Among 12 crystals that contain titanium, one with a density of 5.99 g/cm³, within 0.20 g/cm³, was sought. Candidates were calculated one after another with LDA, using SIESTA.

The mean atomic mass was already known for each candidate and is listed below.

| candidate | mean atomic mass (u) |
|---|---|
| TiSe (WC type) | 63.42 |
| ZrHfTiSe6 (R3) | 87.93 |
| TiPt (CsCl type) | 121.47 |
| TiSiN2O (Cc) | 23.99 |
| Ti2IBrN2 (Pmm2) | 55.09 |
| Ti3NbSi4 (Pm) | 43.61 |
| ZrTi2VSi8 (Pmm2) | 38.55 |
| MgTiSe3 (R-3) | 61.82 |
| TiAlCu2 (Heusler) | 50.49 |
| Sr2TiSnO6 (P4/mmm) | 43.78 |
| TiCrO3 (R3c) | 29.57 |
| Ti3VW2N6 (Amm2) | 53.86 |

The choice of candidates followed earlier results for crystals that contain titanium, in which a higher mean atomic mass mostly came with a higher density.

1. The search began with Ti3NbSi4, which gave 5.04 g/cm³.
2. Too low. The search moved to a higher mean atomic mass and chose Ti3VW2N6, at 53.86 u, which gave 9.73 g/cm³.
3. A linear estimate from the last two results placed the target near a mean atomic mass of 45.69 u. The closest candidate left was Sr2TiSnO6, with 43.78 u, which gave 5.88 g/cm³.

With this result the crystal sought was found, and no further candidates were calculated.